We sought, among 11 crystals that contain hafnium, a crystal with a Young's modulus of 236 GPa, within 8 GPa. The Young's modulus was calculated for one candidate at a time with MACE-MPA-0+D3(BJ) in MACE.

Earlier calculations provide the formation energy for every candidate. These values are collected in the following table.

```
candidate            formation energy (eV/atom)
Sr2ZrHfO6 (P4/m)                         −3.555
Sr3HfSnO7 (I4mm)                         −3.048
KLaHf2O6 (Pmm2)                          −3.537
HfTiI8 (C2)                              −1.189
HfTiAs2Br2 (Pm)                          −0.896
ZrHf5Si2O16 (I-4m2)                      −3.550
KHf2BiO6 (Amm2)                          −2.928
HfTiSn2O8 (Imm2)                         −2.668
BaSrHfTiO6 (F-43m)                       −3.476
HfSn4S10 (C2/m)                          −0.767
Zr3Hf3SN6O2 (Cm)                         −2.072
```

Earlier results for crystals that contain hafnium show that those with a higher formation energy mostly have a lower Young's modulus, and this trend was used to guide the choice of candidates. The calculation for Zr3Hf3SN6O2, the first candidate, gives 189 GPa. As the result falls short of the target, we turned to HfTiSn2O8, whose formation energy is lower (−2.668 eV/atom). The calculated value is 234 GPa. The search thus ends with this crystal, whose value agrees with the target of 236 GPa within the tolerance.